## Target density for Ta2NbN3 (Pmc2_1): search over biaxial strain in the (100) plane

For Ta2NbN3 (Pmc2_1), the biaxial strain in the (100) plane giving a density of 11.626 g/cm³ within 0.010 g/cm³ is located by calculations with PBE in VASP. Runs can be performed at 0, +0.5, +1 and +1.5 %, and at no other setting.

A first calculation at 0 % gives 11.900 g/cm³. It is known that stretching a crystal usually lowers its density. As the value was too high, the search moved to +1 %, and the result was 11.717 g/cm³.

From a straight line through the two latest runs, the target lies at about +1.50 %. The nearest setting available is +1.5 %. It gives 11.627 g/cm³. This lies within the tolerance of the target value, and the search ends here.

Table of all runs, listed in the order in which they were carried out:

```
strain (%)  density (g/cm³)
0                    11.900
1                    11.717
1.5                  11.627
```